Finding the strain along [11-20] under uniaxial stress at which WMo3Te7Se (P3m1) reaches a wanted minimum direct gap

Using Quantum ESPRESSO with rev-vdW-DF2, we search for the strain along [11-20] under uniaxial stress at which the minimum direct gap of WMo3Te7Se (P3m1) equals 0.57 eV, allowing 0.01 eV. Runs can be performed at -3, -1.5, 0, +1.5 and +3 %, but not at any intermediate setting.

Starting at 0 %, we obtain 0.62 eV.

The value is above the target. A second run at +1.5 % is needed to find the direction, and gives 0.57 eV. That result meets the target of 0.57 eV within the tolerance, and we stop after two runs.